The task is to find the pressure at which ZrH (P4_2/mmc) has a Fermi velocity of 3.923 ×10⁵ m/s, within 0.020 ×10⁵ m/s. The calculations use PBE in Quantum ESPRESSO. The available settings are limited to 0, 3, 6 and 12 GPa.

The search begins at 0 GPa, which gives 3.533 ×10⁵ m/s. At the extreme setting of the first run, the value is too low. This leaves settings on one side only. The search moves to 6 GPa. It gives 3.718 ×10⁵ m/s. By a straight line through the last two results, the target lies at about 12.6 GPa. The nearest setting available is 12 GPa. There the result is 3.922 ×10⁵ m/s. The run at 12 GPa gives 3.922 ×10⁵ m/s, which meets the target. The search took three runs.